Which of 8 crystals that contain selenium has a Young's modulus of 46 GPa, within 2 GPa? The Young's modulus is calculated with revPBE+D3(BJ) in SIESTA, one candidate at a time.

Each candidate's formation energy is already known from earlier calculations, as listed below.

| candidate | formation energy (eV/atom) |
|---|---|
| ZnCd2Te2Se (P3m1) | −0.2620 |
| In2SeS (P-3m1) | −0.5748 |
| Mg3Se2S (I-4m2) | −1.3207 |
| CaMgTeSe (R3m) | −1.5302 |
| SrMgTeSe (R3m) | −1.5424 |
| Zn3Se2S (I-4m2) | −0.6034 |
| Ga2SeS (P-3m1) | −0.6799 |
| Cd3Se2S (I-4m2) | −0.5638 |

Among crystals that contain selenium, a higher formation energy has mostly gone with a lower Young's modulus in earlier results. The choice follows this trend.

The search starts with Cd3Se2S, which gives 33 GPa. The result falls short of the target, so a crystal with a lower formation energy follows. Ga2SeS, with −0.6799 eV/atom, gives 56 GPa. Linear estimate: a formation energy of about −0.6294 eV/atom. Nearest remaining candidate: Zn3Se2S, at −0.6034 eV/atom. Result: 69 GPa. The result for Zn3Se2S moved away from the target, against the rule of thumb. So the formation energy is not all that counts. The search continues. Since the value is too high, In2SeS is tried next for its higher formation energy of −0.5748 eV/atom. It gives 46 GPa. The result lies within the tolerance, so this is the crystal being sought.